Using UPET 0.3.1 with PET-OMAD-S, we calculate the longitudinal speed of sound of 15 crystals of four elements, one at a time, until one reaches 3.60 km/s within 0.10 km/s. The candidates and their known mean atomic mass are as follows.

```
candidate    structure  mean atomic mass (u)
TiMoSi2Ge2          C2                  57.5
GaIn5As3P3          Cm                  80.1
ZrTiV2Si4           Pm                  44.2
ScHfNi4Si4        Cmmm                  57.1
Ti2NbVSi4         Pmmm                  44.0
AlB2SbP2          P3m1                  38.7
Mg6TeSe3S2          C2                  47.9
HfPdRuSi2        I-4m2                  88.4
ZrTi2WN2          Amm2                  66.5
MgHg2SeS2        I-4m2                  94.8
AlGa2Cu3O6        C2/m                  37.8
Hf2Ru3MoSi3       Amm2                  93.4
LuScPt2Bi2         R3m                 171.3
Ca6SbPCl6       P4/mmm                  43.3
AlGaSbN           Pmm2                  58.1
```

Earlier results for crystals of four elements show that those with a higher mean atomic mass mostly have a lower longitudinal speed of sound, which guides our choice among them.

GaIn5As3P3 comes first, and its longitudinal speed of sound is 4.36 km/s. To bring the value down, the search moves to a higher mean atomic mass and takes Hf2Ru3MoSi3 (93.4 u), which gives 5.79 km/s. Against expectation, Hf2Ru3MoSi3 moved the result away from the target. The mean atomic mass is clearly only part of the picture, and we continue. To bring the value down, the search moves to a higher mean atomic mass and takes LuScPt2Bi2 (171.3 u), which gives 3.60 km/s. This is the crystal we were after, which completes the search.